What thickness of a film with (10-10) faces gives GaSb (wurtzite) an ionisation energy of 4.44 eV, within 0.02 eV? PBE+D3(BJ) calculations in GPAW 26.7.0 provide the answer. Before these calculations, all structures had been relaxed with PBEsol. The choice is limited to 3.7, 7.5, 11.2 and 14.9 Å, since runs are possible only there.

The first result, at 14.9 Å, is 4.41 eV.

Too low at the end of the range: the first run leaves only one side to search. Running 11.2 Å next gives 4.45 eV. The result is within the tolerance, and no further run is needed.